Searching among crystals that contain tellurium for a crystal with a chosen minimum direct gap

This search looks among 13 crystals that contain tellurium for a minimum direct gap of 1.0 eV within 0.1 eV. Each candidate is calculated in turn with HSE06 in VASP. The crystal structures used here had been relaxed beforehand with PBE. Known values of mean atomic mass for the candidates are collected below.

| candidate | mean atomic mass (u) |
|---|---|
| BeCd2Te2Se (P3m1) | 95 |
| Mg4TeSeS2 (P3m1) | 46 |
| Bi2Sb2Te3Se3 (Cm) | 128 |
| Zn5Te3Se2 (R3m) | 87 |
| Zn5TeSe2S2 (I-4m2) | 68 |
| BaCd2TeC (P3m1) | 100 |
| Cs2TeI6 (Fm-3m) | 128 |
| GeBi2Te3Se (Imm2) | 136 |
| Cd8Te3Se4S (P3m1) | 102 |
| Pb2TeS (P3m1) | 144 |
| Li2SnTeO6 (R3) | 36 |
| CdHg2Te3 (P3m1) | 149 |
| AgTe (Pnma) | 118 |

For crystals that contain tellurium, earlier results indicate that minimum direct gap mostly falls where mean atomic mass is higher. The search uses this to pick candidates.

1. Starting with Cs2TeI6, the calculation gives 2.3 eV.
2. Since the result is too high, Pb2TeS is chosen next for its higher mean atomic mass of 144 u, and it gives 1.7 eV.
3. Since the result is above the target, CdHg2Te3 is chosen next for its higher mean atomic mass of 149 u. Its result is 0.2 eV.

With three runs completed, the search comes to an end without finding the wanted crystal. Both the results and the rule behind the search point to a mean atomic mass between 144 u and 149 u. Among the candidates not yet computed, none has a value in that interval. The best result remains Pb2TeS's, with 1.7 eV.